# The pressure required for a target lattice parameter c of Li4Cd2GeSnS8 (Pm)

Which pressure gives Li4Cd2GeSnS8 (Pm) a lattice parameter c of 6.934 Å, within 0.007 Å? Runs with MACE-MPA-0 in MACE 0.3.16 settle the question. Calculations are available only at the following settings: 0, 0.5, 1 and 2 GPa.

The first run, at 0 GPa, gives 6.970 Å. The result is too high, and because pressure usually shortens the lattice parameters, the next setting is 0.5 GPa. It yields 6.930 Å. That meets the target: at 0.5 GPa the value is 6.930 Å, after two runs. By interpolation, the setting for exactly 6.934 Å is about 0.450 GPa.